## Biaxial strain in the (0001) plane required for a target volume per atom in YScAlN3 (P3m1)

The biaxial strain in the (0001) plane that brings the volume per atom of YScAlN3 (P3m1) to 11.23 Å³ ± 0.03 Å³ is sought, using SevenNet-l3i5 in SevenNet 0.13.0. Runs are possible only at -3, -2, -1 and 0 %.

Starting at 0 % gives 11.57 Å³. The value is too high. Since stretching a crystal usually gives it more volume, the next run uses −2 %, which gives 11.22 Å³. The target is met within the tolerance, which ends the search. By interpolation, the setting for exactly 11.23 Å³ is about −1.94 %.